## Screening crystals of space group Cm for a given effective hole mass

Among 14 crystals of space group Cm, one is sought whose effective hole mass equals 0.921 mₑ to within 0.060 mₑ. Calculations with r2SCAN+rVV10 in VASP are made for a single candidate at a time. The crystal structures were relaxed beforehand with PBEsol, a different method from the one used for the values here.

The band gap of each candidate is known from earlier calculations and is listed below.

```
candidate,band gap (eV)
Al4Sb2AsP,1.134
Al2Ga3N5,3.042
B4PN3,1.473
Si3Ge4Sn3,0.358
YAl2GaN4,2.595
Mn2TeS,0.521
AlGa3In2P6,1.651
YSc3B2N6,2.404
Mg5PbSe4S2,1.764
AlGaInN3,1.728
ScAl2GaN4,3.535
Ga4Sb2AsP,0.588
Al2GaIn2N5,1.535
Zn5PbSe4S2,1.307
```

Among crystals of space group Cm, a larger band gap has mostly gone with a larger effective hole mass in earlier results. This trend is used to choose which candidate to try.

Starting with YSc3B2N6 gives an effective hole mass of 1.496 mₑ.

This is too high, so a crystal with a smaller band gap comes next: Al2GaIn2N5, whose band gap is 1.535 eV. It gives 0.935 mₑ.

This meets the target of 0.921 mₑ to within tolerance, and the search among the crystals ends.